**Finding the pressure that gives NiAu3 (Cu3Au type) the change in volume per atom we want**

Suppose we want the change in volume per atom of NiAu3 (Cu3Au type) to be -2.01 %, give or take 0.10 %. What pressure is needed? Calculations with PBEsol, using VASP, will tell us. You cannot pick any setting you like, though. A run can be carried out at 2, 4, 6 and 8 GPa only.

We begin at 6 GPa, which gives -2.96 %. Since the result is too low and one point tells us nothing about the direction, we add a run at 2 GPa. This gives -1.05 %. Using a linear estimate based on the last two runs, the target should lie at about 4.0 GPa. We try 4 GPa, the nearest available setting, which gives -2.03 %. The result is close enough to the target value of -2.01 %, so no further runs are needed.